# Target substitution energy among point defects in crystals that contain silicon

Which of 10 point defects in crystals that contain silicon has a substitution energy of 1.80 eV, within 0.20 eV? I calculate the substitution energy with LDA in GPAW 26.7.0, one candidate at a time.

I list below the change in volume per atom of each candidate, as known from earlier calculations.

```
candidate  crystal structure                      defect  change in volume (%)
SiGe9                    R3m  Sb-doped, cell of 30 atoms                 2.273
La3Si3Sb               P-6m2  Sn-doped, cell of 28 atoms                −0.009
SiC              zinc blende  In-doped, cell of 54 atoms                 1.716
NiSi2               fluorite  Mn-doped, cell of 24 atoms                −1.067
SiGe                    R-3m  Ga-doped, cell of 28 atoms                 0.516
Si3Ge3N8                  R3  Al-doped, cell of 28 atoms                 0.139
SiO2                P4_2/mnm  Pd-doped, cell of 24 atoms                 3.844
Zr3Si5C8                 P-4  Al-doped, cell of 32 atoms                −4.935
Si2GeSn                 P3m1  As-doped, cell of 32 atoms                 0.097
Si3Ge2C                I-4m2   N-doped, cell of 30 atoms                 0.633
```

My choice was guided by earlier results for point defects in crystals that contain silicon. In these, a larger change in volume per atom mostly comes with a higher substitution energy.

1. Starting with N-doped Si3Ge2C, I obtain a substitution energy of −2.54 eV.
2. To bring the value up, I pick Pd-doped SiO2, with a larger change in volume per atom (3.844 %), and get 7.73 eV.
3. From a straight line through the last two points, the target should lie at a change in volume per atom of about 1.990 %. Among the remaining crystals, In-doped SiC at 1.716 % is closest. It gives 4.38 eV.

The search ends here with no match. Judging by what I have computed and by the rule I followed, the change in volume per atom should lie between 0.633 % and 1.716 %. Among the candidates I have not yet tried, none lies there. Of all the crystals I did compute, In-doped SiC came closest, with 4.38 eV.